# Search over share of Pb replaced by Sn for a chosen mean nearest-neighbour distance of CsPbBr3 (cubic perovskite)

For CsPbBr3 (cubic perovskite), the share of Pb replaced by Sn that gives a mean nearest-neighbour distance of 3.1699 Å, within 0.0030 Å, is sought with r2SCAN calculations in VASP 6.6.1. The search is limited to runs at 0, 25, 50, 75 and 100 %.

A first calculation at 0 % yields 3.2142 Å.

The first run used the extreme setting and gave a value that is too high, so only settings on one side remain. The next is 50 %, which gives 3.1692 Å.

The result lies within tolerance, and the search is complete after two runs.